Finding the pressure that gives Ta3VO10 (Pm) a chosen volume per atom

The question is at which pressure the volume per atom of Ta3VO10 (Pm) reaches 13.176 Å³, within 0.030 Å³. Calculations with PBEsol in VASP 6.6.1 answer it. Values can be obtained at 0, 2.5, 5 and 10 GPa, but not in between.

The first run, at 0 GPa, gives 13.353 Å³. So far the value is too high. It is known that pressure lowers the volume per atom. The search therefore moves to 5 GPa, which gives 13.039 Å³. A straight line through the last two points crosses the target at about 2.8 GPa. The run at 2.5 GPa, the nearest setting, gives 13.188 Å³. This meets the target of 13.176 Å³ within the tolerance. The search is complete.